Strain along [001] under uniaxial stress as a control on the minimum direct gap of LuF3 (ReO3 type)

We ask at which strain along [001] under uniaxial stress the minimum direct gap of LuF3 (ReO3 type) reaches 6.63 eV, within 0.01 eV, and answer this with calculations using WC in SIESTA. Only the settings -1.2, 0, +1.2 and +2.4 % enter the calculations, so the answer must come from among them.

The search starts at 0 %, where the result is 6.69 eV. This is too high, and a single run does not show which way to go, so a second run follows at +1.2 %. It gives 6.71 eV. Since the last step points in the wrong direction, the search switches to -1.2 % on the other side. It gives 6.63 eV. With this result inside the tolerance, the search concludes.